# Screening crystals that contain cadmium for a chosen elastic constant C44

Among 8 crystals that contain cadmium, I searched for one with an elastic constant C44 within 0.8 GPa of 16.5 GPa, calculating the candidates one at a time with LDA in CP2K. For each candidate, the volume per atom is already known from earlier calculations. I collect these values in the following table.

| candidate | structure | volume per atom (Å³) |
|---|---|---|
| ZnCd2Se3 | P3m1 | 25.554 |
| CdHgI4 | P-4m2 | 38.359 |
| Ti3CdC | Pm-3m | 14.361 |
| Mg2ZnCdO4 | P3m1 | 12.653 |
| Cd4HgTe5 | R3m | 33.629 |
| LaCdHg2 | Heusler | 23.730 |
| CdHgTeS | P3m1 | 29.000 |
| CdO | wurtzite | 15.818 |

For crystals that contain cadmium, earlier results indicate that a larger volume per atom mostly goes with a smaller value of elastic constant C44, and I chose the candidates with this in mind.

My first calculation was for CdHgTeS. The result is 11.6 GPa. That is too low, so I turned next to a crystal with a smaller volume per atom: ZnCd2Se3, whose volume per atom is 25.554 Å³. It gives 16.9 GPa. This crystal is the one I was looking for.